At what pressure does the mean nearest-neighbour distance of Ca2TiSnO6 (P4/mmm) come to 2.0760 Å, within 0.0020 Å? Calculations with PET-OMat-S in UPET 0.3.1 answer this. The available settings are limited to 0, 3, 6, 9 and 12 GPa.

The first calculation is done at 0 GPa. It comes out at 2.1172 Å. Our current value is too high, and pressure usually brings the atoms closer together. The search therefore moves to 6 GPa, which gives 2.0947 Å. A straight line through the last two runs reaches the target at about 11.0 GPa. The nearest setting available is 12 GPa, which gives 2.0750 Å. This is close enough to the target, and no further runs are needed.